**Picking one of the crystals of space group R-3m that contain nickel by its density of states near the Fermi level**

Which of these 11 crystals of space group R-3m that contain nickel has a density of states near the Fermi level of 0.91 states/eV per atom, within 0.03 states/eV per atom? To find out, I calculate the density of states near the Fermi level for one candidate at a time with r2SCAN+rVV10 in VASP. I should mention that the geometries were relaxed with PBEsol before these calculations were done. Here are the candidates with their mean atomic masses, which are known in advance:

| candidate | mean atomic mass (u) |
|---|---|
| Al3Ni | 35 |
| Ni2PdPt | 105 |
| NiRuSi4 | 45 |
| Co2Ni2Pt | 86 |
| CoNi2Pt | 93 |
| Al2NiAg | 55 |
| FeNi2Pt | 92 |
| NiRuGe4 | 75 |
| CoNi | 59 |
| FeNi2Au | 93 |
| Fe2Ni3 | 58 |

In earlier results for crystals of space group R-3m that contain nickel, the ones with a higher mean atomic mass were mostly also the ones with a higher density of states near the Fermi level, and that guided the order of the search. I started with CoNi, which gave 1.02 states/eV per atom. Since the result is above the target, I moved to a lower mean atomic mass and took Al2NiAg (55 u), which gave 0.35 states/eV per atom. The result lies below the target. The next candidate was Fe2Ni3, with a higher mean atomic mass of 58 u, and it gave 0.92 states/eV per atom. That matches the target of 0.91 states/eV per atom within the tolerance, so this is the crystal I was looking for. It took three runs to find it.